**Crystals that contain germanium: locating a crystal with a prescribed bulk modulus**

To identify a crystal with a bulk modulus of 241.96 GPa (tolerance 7.00 GPa) among 9 crystals that contain germanium, SevenNet-l3i5+D3(BJ) calculations were run in SevenNet for one candidate at a time.

Earlier calculations had given the formation energy of every candidate. These values are collected in the following table.

| candidate | structure | formation energy (eV/atom) |
|---|---|---|
| SiGeSnN4 | Pm | -0.356 |
| Mg2SiGeN4 | Pc | -1.031 |
| Zr2GeO6 | P-3m1 | -2.588 |
| CdGeO3 | R-3c | -1.422 |
| Zn2GePbP4 | I-4 | -0.061 |
| Si2GeSnO8 | Pm | -2.136 |
| Li8GeO6 | R-3 | -1.998 |
| ZnCdGe2O6 | R3 | -1.473 |
| SiGe2P3 | Cm | -0.052 |

Candidates were selected using the trend found earlier for crystals that contain germanium: a higher formation energy mostly came with a lower bulk modulus.

1. Starting with Li8GeO6, we obtained 102.73 GPa.
2. The value was below the target. A crystal with a lower formation energy, Zr2GeO6 at -2.588 eV/atom, was calculated next and yielded 239.09 GPa.

This crystal met the requirement, and the search ended after two runs.